Which of 13 films that contain antimony has an ionisation energy of 5.5 eV, within 0.1 eV? The ionisation energy is calculated for one candidate at a time with PBE+D3 in CP2K 2026.2. The crystal structures had been relaxed beforehand with PBE. For each candidate, the band gap has already been calculated. These values are as follows.

\begin{tabular}{lrrr}
\hline
candidate & crystal structure & film & band gap (eV) \\
\hline
Sb4Te3Se3(110) & C2/m & 14.0 Å & 0.6 \\
CuSbS2(010) & Pnma & 7.7 Å & 0.7 \\
Na2BiSbO4(100) & C2 & 8.8 Å & 1.8 \\
Bi3SbTe5Se(010) & Cm & 4.3 Å & 1.5 \\
InAlSb2(11-20) & R3m & 9.1 Å & 0.9 \\
Ga5SbAs2P2(11-20) & R3m & 8.1 Å & 1.0 \\
Al3Ga3Sb3As2P(10-10) & P31m & 18.8 Å & 0.5 \\
KSb(010) & P2\_1/c & 7.1 Å & 0.2 \\
Al5Ga5In5Sb6As9(010) & – & 10 Å, Sb at the surface & 0.3 \\
In3Sb2P(11-20) & P3m1 & 6.8 Å & 0.5 \\
CdSnSbP(11-20) & R3m & 8.7 Å & 0.5 \\
GaInSb2(11-20) & P3m1 & 9.1 Å & 0.9 \\
Al2GaSb3(11-20) & P3m1 & 4.4 Å & 1.3 \\
\hline
\end{tabular}

In earlier results for films that contain antimony, the band gap and the ionisation energy mostly rise together, so that a larger band gap tends to accompany a higher ionisation energy. This informs the choice of candidate. The search starts with Al3Ga3Sb3As2P(10-10), and the result is 4.4 eV. The last value being too low, Al2GaSb3(11-20) follows, with a larger band gap of 1.3 eV. It returns 5.0 eV. The value lies below the target. Moving to a larger band gap, the next choice is Na2BiSbO4(100) (band gap: 1.8 eV), with the result 5.5 eV. Since the value is sufficiently close to the target of 5.5 eV, this is the crystal that was being looked for. The search required three runs.